## Finding the biaxial strain in the (001) plane that gives RbYTeO (Pmm2) a target maximum zone-centre phonon frequency without LO shift

I searched for the biaxial strain in the (001) plane at which the maximum zone-centre phonon frequency without LO shift of RbYTeO (Pmm2) comes to 402 cm⁻¹, with a tolerance of 1 cm⁻¹, running PET-OMat-S+D3(BJ) in UPET. My runs are limited to -2.25, -1.5, -0.75 and 0 %, with nothing in between.

First I tried −0.75 %. That gives 396 cm⁻¹.

The value is below the target, and with a single point I can't tell the direction, so I tried −2.25 % next, which gives 408 cm⁻¹.

Linearly, the last two runs point to about −1.50 %. I used −1.5 %, the nearest available setting, which comes out at 402 cm⁻¹.

That meets the target within the tolerance, after three runs.